Searching crystals that contain zirconium for a chosen formation energy

Here we look for a crystal with a formation energy of −3.49 eV/atom, within 0.10 eV/atom, among 14 crystals that contain zirconium. One candidate at a time is calculated with r2SCAN using VASP 6.6.1. Since the mean nearest-neighbour distance of each candidate was calculated earlier, we can list it right away:

| candidate | structure | mean nearest-neighbour distance (Å) |
|---|---|---|
| Ba2ZrSnO6 | Fm-3m | 2.25 |
| BaCaZrTiO6 | F-43m | 2.15 |
| KZr2BiO6 | P4/mmm | 2.22 |
| ZrHfTi2O8 | C222 | 1.98 |
| ZrNi2Si2 | I4/mmm | 2.38 |
| Zr2Hf2CN3 | C2/m | 2.27 |
| ZrTi2TaSi4 | Pmmm | 2.62 |
| ZrV2Si6 | C222 | 2.51 |
| ZrHf2CN2 | Pm | 2.27 |
| ZrTi3Si4 | P2_1/m | 2.50 |
| ZrHfN2 | C2 | 2.24 |
| ZrTa3Nb2N3 | Cm | 2.15 |
| ZrTiN | Pmn2_1 | 2.15 |
| ZrTi2MoC4 | C2/m | 2.18 |

Here a trend helps: among crystals that contain zirconium, a larger mean nearest-neighbour distance mostly goes with a higher formation energy, according to earlier results. This guides which candidate to try next.

1. Starting with ZrTi2TaSi4, the calculation yields −0.44 eV/atom.
2. That is too high, so next is a crystal with a smaller mean nearest-neighbour distance: BaCaZrTiO6, at 2.15 Å. It gives −3.48 eV/atom.

That value is close enough to the target of −3.49 eV/atom, and this crystal is the one the search was after. It took two runs.